The biaxial strain in the (010) plane is varied until the volume per atom of Nb3MoSe8 (Pmm2) equals 22.00 Å³ to within 0.09 Å³. Each run is a calculation with rev-vdW-DF2 in VASP. Calculations are available only at the following settings: -3, -1.5, 0, +1.5 and +3 %.

At -3 %, the starting point, the calculation returns 20.67 Å³. With the value too low, the relation that stretching a crystal usually gives it more volume determines the side on which to continue. The run at 0 % returns 21.57 Å³. On a linear estimate from the last two runs, the target lies near +1.4 %. The closest setting available is +1.5 %, and the result there is 22.03 Å³. The deviation from 22.00 Å³ is within the tolerance. The search is therefore complete after three runs.

The following table records every run described above, in the order of execution.

```
strain (%)	volume per atom (Å³)
-3	20.67
0	21.57
1.5	22.03
```